The task is to find the strain along [0001] under uniaxial stress at which KNbS3 (R3m) has a minimum direct gap of 1.416 eV, to within 0.004 eV. The calculations use PBE in GPAW. The runs were limited to -1.5, -0.75, 0, +0.75 and +1.5 %, and any answer has to be chosen from among these settings.

At 0 %, the starting point, the result is 1.370 eV. Since the result is too low and a single run gives no direction, the next calculation is at −0.75 %. The result is 1.391 eV. A linear estimate from the last two results puts the target near −1.64 %. We run the closest available setting, −1.5 %, and obtain 1.413 eV. The value is within the tolerance, which completes the search after three runs.